This section describes a search among 12 silver-doped crystals for one whose gap between filled and empty levels equals 2.5 eV, within 0.1 eV. Each candidate is calculated individually with HSE06 in the unnamed plane-wave code. The following table gives the change in volume per atom of each candidate, taken from previous calculations.

| candidate | crystal structure | defect | change in volume (%) |
|---|---|---|---|
| Al2O3 | R-3c | Ag-doped, cell of 70 atoms | 1.5 |
| Cu2HgSiTe4 | I-42m | Ag-doped, cell of 40 atoms | −0.7 |
| CdGeAs2 | I-42d | Ag-doped, cell of 40 atoms | −0.5 |
| Mg2PN3 | Cmc2_1 | Ag-doped, cell of 48 atoms | 0.9 |
| Zn4CdTe4Se | Imm2 | Ag-doped, cell of 50 atoms | −0.4 |
| CuBS2 | I-42d | Ag-doped, cell of 40 atoms | 1.4 |
| SrTiO3 | I4/mcm | Ag-doped, cell of 40 atoms | 1.1 |
| Ta2O5 | C2/c | Ag-doped, cell of 28 atoms | −1.2 |
| HfPbO3 | R3c | Ag-doped, cell of 30 atoms | −3.3 |
| Cu2SiS3 | Cmc2_1 | Ag-doped, cell of 36 atoms | 1.6 |
| CuBC4N4 | P-43m | Ag-doped, cell of 40 atoms | 4.5 |
| InGaZnO4 | R3m | Ag-doped, cell of 28 atoms | −0.2 |

In earlier results for silver-doped crystals, those with a larger change in volume per atom have mostly shown a larger gap between filled and empty levels. The search makes use of this relation when selecting candidates. The search begins with Ag-doped Zn4CdTe4Se. Its gap between filled and empty levels is calculated to be 0.0 eV. The value lies below the target. The search therefore moves to Ag-doped Cu2SiS3, whose change in volume per atom of 1.6 % is larger, and obtains 2.5 eV. This crystal meets the criterion, and no further candidates need to be examined.